Determination of the pressure at which ZnAu (CsCl type) reaches a specified lattice parameter a

At which pressure does the lattice parameter a of ZnAu (CsCl type) come to 3.0596 Å, to within 0.0040 Å? Calculations with PBEsol in GPAW are used to answer this. Calculations are available only at the following settings: 0, 4, 8 and 12 GPa.

Starting at 0 GPa, the value obtained is 3.1337 Å. So far the result is too high. It is known that pressure usually shortens the lattice parameters. The search therefore moves to 8 GPa, which yields 3.0830 Å.

A straight line through the last two runs reaches the target at about 11.7 GPa. The nearest available setting is 12 GPa, which gives 3.0621 Å. With this result inside the tolerance, the search is complete after three runs.